The aim was to find which of 13 crystals of space group P3m1 had an elastic constant C44 of 28.58 GPa, within 5.00 GPa. The elastic constant C44 was calculated with SevenNet-0 in SevenNet 0.13.0 for one candidate at a time.

Values of the volume per atom for each candidate were available from earlier calculations and are listed in the following table.

| candidate | volume per atom (Å³) |
|---|---|
| Zr4Hf2CN5 | 12.2 |
| ZrHfNbN3 | 11.7 |
| GaIn2Sb3 | 34.4 |
| Al3NiPtRh | 13.5 |
| Al6NiCuPt2 | 15.4 |
| Li3LaBiP | 21.3 |
| TaNb3CN3 | 13.7 |
| Cd6TeSe5 | 31.0 |
| LuYO3 | 13.3 |
| Co3Pt2Si3Ge2 | 15.3 |
| EuSnAsN | 23.4 |
| Zr2Cr2SiC3 | 12.1 |
| MgCo7O8 | 12.2 |

Earlier work on crystals of space group P3m1 had shown a general tendency for a larger volume per atom to accompany a lower elastic constant C44, and the search followed this tendency. The first calculation, for Zr4Hf2CN5, yielded 123.42 GPa. To lower the result, a candidate with a larger volume per atom was selected, namely EuSnAsN (23.4 Å³). It gave 4.73 GPa. By a linear estimate from the two latest results, the target corresponds to a volume per atom of about 21.1 Å³. The closest remaining candidate, Li3LaBiP at 21.3 Å³, yielded 20.74 GPa. As the value fell short of the target, the next candidate was Al6NiCuPt2, whose volume per atom was smaller at 15.4 Å³. The result was 27.96 GPa. The crystal was therefore the one sought, and the search concluded.